Objective: a Debye temperature of 262.79 K ± 4.00 K for NaCl (rock salt), reached by adjusting the share of Na replaced by K. Method: PBEsol, run in Quantum ESPRESSO 7.5. Only 0, 25, 50, 75 and 100 % are available as settings for the runs.

Starting at 100 %, the result is 237.39 K. With 75 %, the next run gives 249.43 K. This follows from the first run, which used the outermost setting and returned a value that was too low, so only one side of the range was left to search. A straight line through the two latest points meets the target near 47 %, so 50 % is chosen. Result: 264.35 K. The search ends here, since the result is close enough to the target. Total: three runs.

Below is the complete list of runs, in the order in which they were performed.

| share replaced (%) | elastic Debye temperature (K) |
|---|---|
| 100 | 237.39 |
| 75 | 249.43 |
| 50 | 264.35 |